Objective: identify which of 10 crystals of 5 elements has a volume per atom of 13.911 Å³, within 0.600 Å³. The volume per atom is calculated with PBE in VASP, one candidate at a time.

The mean atomic mass of each candidate is already known and is listed below.

```
candidate,structure,mean atomic mass (u)
ZrSiGe3SnN8,Pm,41
ScAlGaBiO6,R3,45
Mg2ZnCdCu2O6,Cm,37
Sr2Pd4BiAs2P,P4mm,99
Ba2Zr2TiPbO9,P3m1,57
Ba2Ca2LiMg3Zn4,Pm,58
BaSrCrBiS6,F-43m,68
Co2NiPdSi3Ge,Pm,55
NaZnP2HO7,P-1,22
GaIn5SbAs4P,Cm,91
```

Among crystals of 5 elements, mean atomic mass and volume per atom mostly rise together in earlier results: a higher mean atomic mass goes with a larger volume per atom. The search uses this.

The search starts with ScAlGaBiO6, which gives 11.273 Å³.

The last value is too low. Moving to a higher mean atomic mass, the next candidate is Co2NiPdSi3Ge, with 55 u. It gives 13.035 Å³.

Joining the last two results by a straight line gives a mean atomic mass of roughly 60 u for the target. The closest candidate left is Ba2Ca2LiMg3Zn4, with 58 u. It gives 26.351 Å³.

To bring the value down, a crystal with a lower mean atomic mass is taken: Ba2Zr2TiPbO9, at 57 u. Its result is 14.293 Å³.

Ba2Zr2TiPbO9 meets the target with 14.293 Å³, after four runs.